This entry records a search for the biaxial strain in the (10-10) plane that brings the volume per atom of LaSb2As3 (P-6m2) to 26.659 Å³, with a tolerance of 0.030 Å³. Each run uses r2SCAN in VASP. Calculations are available only at -0.75, 0, +0.75 and +1.5 %.

The initial calculation, at 0 %, returns 26.459 Å³. At this stage the result is too low. It is known that stretching a crystal usually gives it more volume, so the search moved to +1.5 %, which gave 26.879 Å³. A straight line through the last two runs reaches the target at about +0.71 %. The nearest available setting is +0.75 %, which gives 26.666 Å³. As this is within the tolerance around the target, the search ends.